## Tuning the lattice parameter a of La4InSi4Sn (P4/m) by pressure

At which pressure does the lattice parameter a of La4InSi4Sn (P4/m) come to 7.240 Å, within 0.010 Å? I settle this with PET-OMAD-S calculations in UPET 0.3.1. My calculations are restricted to the settings 0, 1.5, 3, 4.5 and 6 GPa, so I cannot evaluate any value in between.

I start at 0 GPa. The result is 7.296 Å. So far the value is too high. It is known that pressure usually shortens the lattice parameters. I therefore choose 3 GPa as the next setting and obtain 7.173 Å.

A straight line through the last two runs reaches the target at about 1.4 GPa. The nearest available setting is 1.5 GPa, which gives 7.234 Å. This is within the tolerance, so I stop here.

The table below lists all runs described above, in the order in which I made them.

| pressure (GPa) | a (Å) |
|---|---|
| 0 | 7.296 |
| 3 | 7.173 |
| 1.5 | 7.234 |